Calculations with PW91 in SIESTA 5.4.2, one candidate at a time, should find which of 11 films that contain oxygen has an electron affinity of 5.293 eV within 0.200 eV. Before these calculations, the crystal structures were relaxed with PBEsol. Earlier calculations provide the following values of the band gap for the candidates.

```
candidate       crystal structure                    film  band gap (eV)
In2Si2O7(110)                C2/m                   5.2 Å            2.1
RhAgO2(10-10)            P6_3/mmc                   7.9 Å            0.2
VSnO4(100)                   Cmmm                   6.5 Å            0.5
V2O5(010)                    Pmmn                  17.5 Å            1.0
HfSnO4(100)                  Cmmm                  13.6 Å            1.5
AlInSi2O7(001)                  –  9 Å, In at the surface            2.2
YNbO4(001)                   P2/c                   5.3 Å            4.1
LaYO3(11-20)                 P3m1                   5.7 Å            3.0
HfSO(001)                   P2_13                   5.7 Å            2.6
Sc2O3(11-20)                  R3m                   6.8 Å            3.2
ScAlSi2O7(001)                  –  9 Å, Sc at the surface            2.7
```

Earlier results for films that contain oxygen guide the search. In these crystals, the electron affinity is mostly smaller when the band gap is larger.

1. The search starts with VSnO4(100), whose electron affinity comes out as 6.145 eV.
2. This is too high, so the next candidate has a larger band gap: V2O5(010), with 1.0 eV. It gives 5.398 eV.

This value meets the target of 5.293 eV, so the search has found its crystal.